The strain along [0001] under uniaxial stress is sought at which the volume per atom of Sc (hcp) reaches 23.22 Å³, within 0.03 Å³. This is answered by calculations with PBEsol in the unnamed plane-wave code. The runs are limited to -4.5, -3, -1.5 and 0 %.

The starting point is 0 %. There, 23.63 Å³ is found.

-1.5 % is chosen next. The reason is that the current value is too high and stretching a crystal usually gives it more volume. The run at -1.5 % gives 23.42 Å³.

A straight line through the last two runs reaches the target at about -2.9 %. The nearest available setting is -3 %. It gives 23.20 Å³.

The tolerance is met, so no further runs are needed.

The table below lists each run from the text above. The order is that in which the runs were made.

| strain (%) | volume per atom (Å³) |
|---|---|
| 0 | 23.63 |
| -1.5 | 23.42 |
| -3 | 23.20 |